The question is: what biaxial strain in the (110) plane brings the Fermi velocity of TiNiSi2 (P4/mmm) to 4.056 ×10⁵ m/s, to within 0.004 ×10⁵ m/s? The calculations use PBE in FLEUR. Before these calculations, the structures had been relaxed with PBEsol, which is a different method. Only the following settings can be used in a run: -1.5, -0.75, 0, +0.75 and +1.5 %.

At 0 %, the first run gives 4.075 ×10⁵ m/s. The result is too high, and one point does not give a direction. A second run at +1.5 % gives 4.046 ×10⁵ m/s. A linear estimate from the last two runs puts the target near +0.98 %. We use the closest available setting, +0.75 %. It gives 4.057 ×10⁵ m/s. This lies within the tolerance around the target, and the search is complete after three runs.